# Finding a crystal with a chosen linear thermal expansion coefficient at 300 K among crystals of space group Cmcm

The task is to find, among 13 crystals of space group Cmcm, a crystal with a linear thermal expansion coefficient at 300 K of 8.19 ×10⁻⁶/K, to within 0.40 ×10⁻⁶/K. Each candidate is calculated separately with PET-OMAD-S in UPET 0.3.1. For every candidate, the formation energy is already known from earlier calculations. Here they are.

| candidate | formation energy (eV/atom) |
|---|---|
| ScSi | -0.914 |
| TiSi2 | -0.670 |
| AlMoB | -0.483 |
| ZrSi | -1.029 |
| CaSi | -0.592 |
| SrPd | -0.540 |
| ZrSi2 | -0.763 |
| K2AgP | -0.339 |
| BaPd | -0.476 |
| YGa | -0.697 |
| BaSn | -0.727 |
| YGe | -0.975 |
| HfPt | -1.124 |

Earlier results for crystals of space group Cmcm show that those with a higher formation energy mostly have a larger linear thermal expansion coefficient at 300 K. We use this to guide the choice.

We start the search with BaPd and obtain 19.04 ×10⁻⁶/K. That is too high, so next we pick a crystal with a lower formation energy: ScSi, at -0.914 eV/atom. It gives 9.28 ×10⁻⁶/K. A linear estimate from the last two results points to a formation energy of about -0.963 eV/atom. Among the remaining crystals, YGe is closest at -0.975 eV/atom, and it yields 11.05 ×10⁻⁶/K. With YGe we moved away from the target, not toward it. The formation energy is a guide, not a rule, so the search continues. We are above the target, so the next crystal should have a lower formation energy. HfPt fits, with -1.124 eV/atom, and gives 8.00 ×10⁻⁶/K. This crystal meets the target of 8.19 ×10⁻⁶/K. The search took four runs.